**Which of the crystals of space group P2_1 meets a target formation energy**

Among 15 crystals of space group P2_1, which one reaches a formation energy of -1.0831 eV/atom, within 0.1000 eV/atom? Calculations with PBE in VASP go through them one at a time. Earlier calculations already give the mean nearest-neighbour distance of each candidate:

```json
[
  {"candidate": "Pd2BiAsBr2", "mean nearest-neighbour distance (Å)": 2.53},
  {"candidate": "ZrTiS4", "mean nearest-neighbour distance (Å)": 2.45},
  {"candidate": "CoNiSiGe", "mean nearest-neighbour distance (Å)": 2.35},
  {"candidate": "NiPdSiGe", "mean nearest-neighbour distance (Å)": 2.39},
  {"candidate": "ZrTiSe4", "mean nearest-neighbour distance (Å)": 2.59},
  {"candidate": "AlPO4", "mean nearest-neighbour distance (Å)": 1.57},
  {"candidate": "Fe2BSb", "mean nearest-neighbour distance (Å)": 2.17},
  {"candidate": "InNiCuSb", "mean nearest-neighbour distance (Å)": 2.59},
  {"candidate": "CoPdGe2", "mean nearest-neighbour distance (Å)": 2.40},
  {"candidate": "FeMoGe2", "mean nearest-neighbour distance (Å)": 2.46},
  {"candidate": "YAlGaN3", "mean nearest-neighbour distance (Å)": 1.97},
  {"candidate": "CoPdSi2", "mean nearest-neighbour distance (Å)": 2.40},
  {"candidate": "SiGeS4", "mean nearest-neighbour distance (Å)": 2.16},
  {"candidate": "ZrTiO4", "mean nearest-neighbour distance (Å)": 1.99},
  {"candidate": "YAlBN3", "mean nearest-neighbour distance (Å)": 1.75}
]
```

Among crystals of space group P2_1, a larger mean nearest-neighbour distance has mostly gone with a higher formation energy in earlier results. That is used here to pick candidates. We start with Pd2BiAsBr2. Its formation energy comes out at -0.2320 eV/atom. Too high, so the next pick has a smaller mean nearest-neighbour distance. That is CoNiSiGe, at 2.35 Å, and it comes out at -0.3274 eV/atom. The result is above the target. Moving to a smaller mean nearest-neighbour distance, we try SiGeS4 (2.16 Å), which gives -0.3789 eV/atom. That is too high, so a crystal with a smaller mean nearest-neighbour distance is next: YAlGaN3, whose mean nearest-neighbour distance is 1.97 Å. It gives -1.1072 eV/atom. This crystal meets the target, so the search is done.